# Locating a crystal with a specified volume per atom among crystals of three elements

The question was which of 16 crystals of three elements had a volume per atom of 12.06 Å³, within 0.50 Å³. The volume per atom was calculated for one candidate at a time with PBE in VASP. The mean atomic mass of each candidate was already known and is listed in the following table.

```
candidate,structure,mean atomic mass (u)
GaTlS3,P6_3/mmc,74
MgSi2N,P6/mmm,24
Li2AlO,Cmmm,14
Sc2AlN2,P6/mmm,29
Be3TeSe2,I-4m2,52
NbInS3,cubic perovskite,61
NiPt3Si4,Cmm2,95
Ag2BrCl,R-3m,83
Hf2SnS3,P6/mmm,95
BiBrO,P4/nmm,102
TaWI,P4/mmm,164
Zn3SnO,Pm,66
PrBiC,P4/mmm,121
HfSiO4,I-4m2,45
Mg4Ge3N,P-6m2,41
Al3Si2N3,R-3m,22
```

In selecting candidates, I relied on the trend found earlier for crystals of three elements: those with a higher mean atomic mass mostly showed a larger volume per atom. First, GaTlS3 was calculated, with a result of 22.30 Å³. To bring the value down, the search moved to a lower mean atomic mass: Al3Si2N3, with 22 u, gave 12.32 Å³. With this result the crystal being looked for had been found, after two runs.